The aim is to identify, among 11 crystals of four elements, a crystal whose density is 4.29 g/cm³ to within 0.20 g/cm³. Candidates are calculated one after another with PBE using VASP.

The mean atomic mass of each candidate is already known and is listed below.

| candidate | structure | mean atomic mass (u) |
|---|---|---|
| Zn2CdAsP | P4mm | 69.81 |
| FeBiAsS | P4/nmm | 92.95 |
| LiNbMnO4 | P4_322 | 31.25 |
| FeCoNi2B4 | Pmm2 | 34.43 |
| TaFeGe2O6 | Fm-3m | 47.80 |
| Fe3CoAg4Pt4 | Pmm2 | 119.86 |
| GaIn3Te2Se2 | F222 | 103.42 |
| Al3InAs2N2 | Pm | 46.70 |
| Ta3Nb3P2N4 | P1 | 78.30 |
| La2VMnO6 | R-3 | 47.97 |
| NaVP2S7 | C2 | 32.75 |

For crystals of four elements, earlier results indicate that mean atomic mass and density mostly rise together. Candidates with a higher mean atomic mass are therefore expected to have a higher density.

Ta3Nb3P2N4 is taken first. Its density comes out as 10.20 g/cm³. The value is above the target. Next comes a crystal with a lower mean atomic mass: NaVP2S7, at 32.75 u. Its result is 2.05 g/cm³. The straight line through the two most recent results reaches the target at a mean atomic mass of about 45.27 u. Al3InAs2N2, whose mean atomic mass of 46.70 u is nearest, yields 4.35 g/cm³. The result is close enough to 4.29 g/cm³, so this is the crystal that was looked for. The search took three runs.